Which of 10 crystals that contain silicon has a band gap of 5.739 eV, within 0.200 eV? To answer this, HSEsol calculations are run in VASP on one candidate after another. The crystal structures used here had been relaxed beforehand with PBE. The mean atomic mass of every candidate is already known and is listed in the following table.

```json
[
  {"candidate": "Si8GeSn", "structure": "R3m", "mean atomic mass (u)": 42},
  {"candidate": "Si4Ge3Sn", "structure": "Pm", "mean atomic mass (u)": 56},
  {"candidate": "HfSi2SnO8", "structure": "I-4m2", "mean atomic mass (u)": 40},
  {"candidate": "Si3N4", "structure": "P6_3/m", "mean atomic mass (u)": 20},
  {"candidate": "CoIrSi2", "structure": "P2_1", "mean atomic mass (u)": 77},
  {"candidate": "Li4SiGeS6", "structure": "Cm", "mean atomic mass (u)": 27},
  {"candidate": "HfSi2PbO8", "structure": "Cmm2", "mean atomic mass (u)": 47},
  {"candidate": "TiSiO4", "structure": "Cmmm", "mean atomic mass (u)": 23},
  {"candidate": "NaLiSi2", "structure": "Imm2", "mean atomic mass (u)": 22},
  {"candidate": "SiGe", "structure": "R-3m", "mean atomic mass (u)": 50}
]
```

Earlier results suggest a useful rule for crystals that contain silicon: where the mean atomic mass is higher, the band gap is mostly smaller. The search followed this rule in choosing candidates.

Starting with Si4Ge3Sn, the calculated band gap is 0.234 eV. The value falls short of the target, and the search therefore moves to a lower mean atomic mass. For Si3N4, with a mean atomic mass of 20 u, the result is 5.612 eV. The result agrees with the target of 5.739 eV within the tolerance, and the search among the crystals ends here.